Among 9 crystals that contain nickel, which one reaches a shear modulus of 70.92 GPa within 1.00 GPa? The shear modulus is calculated for a single candidate at a time, using MEAM in LAMMPS. The following table summarises what earlier calculations tell us about the volume per atom of each candidate.

```
candidate	volume per atom (Å³)
Fe2Co3Ni2 (I4mm)	11.26
MnFe3CoNi3 (P-4m2)	11.56
Mn2Fe2Ni (Fmm2)	11.87
FeNi2 (I4/mmm)	11.34
CoNi6 (C2/m)	10.95
Ni3Pd2 (I4/mmm)	12.58
MnFe4Ni11 (Cm)	11.33
Fe4CoNi2 (R-3m)	11.61
FeNi3 (Cu3Au type)	11.22
```

To choose the next candidate, we rely on a trend seen in earlier results for crystals that contain nickel: a larger volume per atom mostly comes with a lower shear modulus.

Starting with Mn2Fe2Ni, we get 42.10 GPa. Since this falls short, the next candidate should have a smaller volume per atom. We take CoNi6, with 10.95 Å³, and get 93.09 GPa. The straight line through the last two results meets the target at a volume per atom of about 11.35 Å³, so FeNi2, with 11.34 Å³, comes next. It gives 70.00 GPa. Its value matches the target of 70.92 GPa within the tolerance, so this is the crystal the search was meant to find.